This search goes through 11 crystals of space group Cmm2 to find a volume per atom of 25.242 Å³, within 0.200 Å³. We calculate the volume per atom with Stillinger-Weber in LAMMPS for one crystal at a time. The table below lists the mean atomic mass of each candidate, which is already known:

| candidate | mean atomic mass (u) |
|---|---|
| Zn3CdTe2Se2 | 90.2 |
| Zn3CdTeSe2S | 78.3 |
| Zn3CdTe2S2 | 78.5 |
| Zn6Cd2Te2SeS5 | 69.5 |
| Zn2CdHgTe2Se2 | 107.1 |
| ZnCd3Te2Se2 | 102.0 |
| CdHg3Te2S2 | 129.2 |
| Zn3CdSe2S2 | 66.3 |
| ZnCd3Te2S2 | 90.2 |
| Zn2Cd3Hg3Se8 | 106.3 |
| ZnCd3Se2S2 | 78.1 |

To choose among the candidates, the search uses what earlier results show for crystals of space group Cmm2, namely that a higher mean atomic mass mostly comes with a larger volume per atom.

We begin with CdHg3Te2S2 and obtain 29.077 Å³. Too high, so we pick a crystal with a lower mean atomic mass, namely ZnCd3Te2Se2 at 102.0 u. It yields 29.332 Å³. Here the rule of thumb fails: ZnCd3Te2Se2 moves away from the target, which shows that the mean atomic mass is only part of the picture. A lower mean atomic mass should bring the value down, so we try Zn6Cd2Te2SeS5 (69.5 u) and find 23.648 Å³. From a straight line through the last two results, the target corresponds to a mean atomic mass of about 78.6 u. Of the crystals left, Zn3CdTe2S2 (78.5 u) fits best and returns 25.311 Å³. So the search ends here, with the crystal it looks for.